# Finding the share of Ti replaced by Hf that gives Ti3VO8 (Cm) the wanted lattice parameter a

Which share of Ti replaced by Hf gives Ti3VO8 (Cm) a lattice parameter a of 12.6104 Å, within 0.0400 Å? Calculations with PBE in CP2K settle this. We pick the answer from 0, 33.3, 66.7 and 100 %, because those are the only settings we can run.

At 66.7 %, the first calculation yields 12.7048 Å.

This is too high, and one run does not show which way to go, so we try 0 % next. It gives 12.2850 Å.

The runs at 0 % and 66.7 % enclose the target, so we pick 33.3 % between them and obtain 12.4809 Å.

Between 33.3 % and 66.7 % there is no further setting to try, and neither result falls within the tolerance of the target. The best we have is 66.7 %, which gives 12.7048 Å. Interpolating linearly, 12.6104 Å would lie at about 53 %.